# Dependence of the transverse strain of W2C (Pbcn) on strain along [001] under uniaxial stress

For W2C (Pbcn), the strain along [001] under uniaxial stress is varied until the transverse strain is within 0.05 % of −0.21 %. All runs use PET-OMat-S in UPET 0.3.1. The data set contains runs at -1.6, -0.8, +0.8 and +1.6 % and at no other settings.

The search starts at −1.6 %, which gives 0.49 %. +0.8 % is chosen next. The value so far is too high, and a crystal that is stretched in one direction usually shrinks across it. The run with +0.8 % gives −0.24 %. The result matches −0.21 % within the tolerance. The search ends after two runs. Interpolating between the calculated points gives about +0.701 % for exactly −0.21 %.